### Finding the biaxial strain in the (0001) plane at which W3MoS8 (P-6m2) reaches a target density

At which biaxial strain in the (0001) plane does the density of W3MoS8 (P-6m2) reach 7.291 g/cm³, within 0.020 g/cm³? We answer this with GFN1-xTB calculations in tblite 0.8.0. The choice is limited to -1.2, 0, +1.2 and +2.4 %. A run at a setting in between is not possible.

We begin with +2.4 % and obtain 7.017 g/cm³.

With the value too low, and knowing that stretching a crystal usually lowers its density, we choose +1.2 %. This run gives 7.156 g/cm³.

A straight line through the last two runs reaches the target at about 0.0 %. The nearest available setting is 0 %. It gives 7.298 g/cm³.

This meets the target. The search is over after three runs.